A target band gap among crystals that contain hafnium

Using revPBE in VASP, we calculate the band gap of 10 crystals that contain hafnium one at a time until one comes to 4.30 eV, within 0.20 eV.

Earlier calculations give the following values of formation energy for the candidates.

| candidate | structure | formation energy (eV/atom) |
|---|---|---|
| HfAl2W3C2 | P3m1 | -0.21 |
| KScHf2O6 | Amm2 | -2.98 |
| HfAgS2 | R3m | -0.85 |
| KHf2BiO6 | Amm2 | -2.55 |
| Sr2HfPbO6 | Fm-3m | -2.34 |
| HfO2 | fluorite | -3.29 |
| HfO2 | P4_2/nmc | -3.33 |
| Hf2Si2PI | P4mm | -0.55 |
| HfO2 | Pca2_1 | -3.36 |
| KLaHf2O6 | Amm2 | -3.15 |

For crystals that contain hafnium, previous results suggest that the band gap is mostly smaller where the formation energy is higher. The choice is guided by this. We start with KScHf2O6, whose band gap comes out as 3.41 eV. Since this falls short, we choose a candidate with a lower formation energy, namely HfO2 (Pca2_1) (-3.36 eV/atom). Its result is 4.39 eV. That matches 4.30 eV within the tolerance, so this crystal is the one sought, found after two runs.